Target: a mean nearest-neighbour distance of 1.83 Å (tolerance 0.02 Å) among 11 crystals of three elements. I run PET-OMat-S in UPET 0.3.1 on one candidate after another. The mean atomic mass is already known for every candidate:

| candidate | structure | mean atomic mass (u) |
|---|---|---|
| CdPbTe2 | R3m | 143.7 |
| MnAlNi | P6_3/mmc | 46.9 |
| Ru2SiGe | P4/mmm | 75.7 |
| ScZn3C2 | P6/mmm | 44.2 |
| In4AsP3 | P-43m | 78.4 |
| Y2AlN3 | R3 | 41.1 |
| MgSiN2 | Pna2_1 | 20.1 |
| CrNiAs2 | P-3m1 | 65.1 |
| Ta3NbP4 | C2 | 95.0 |
| Al3As8P3 | P-6 | 55.2 |
| V3In2N | P4_132 | 66.1 |

Among crystals of three elements, a higher mean atomic mass has mostly gone with a larger mean nearest-neighbour distance in earlier results, so I let the mean atomic mass guide my choice.

Run 1 is Ta3NbP4, giving 2.54 Å.

Too high. I switch to a lower mean atomic mass, choosing MgSiN2 at 20.1 u: 1.84 Å.

It matches 1.83 Å within the tolerance, so this is the crystal I wanted.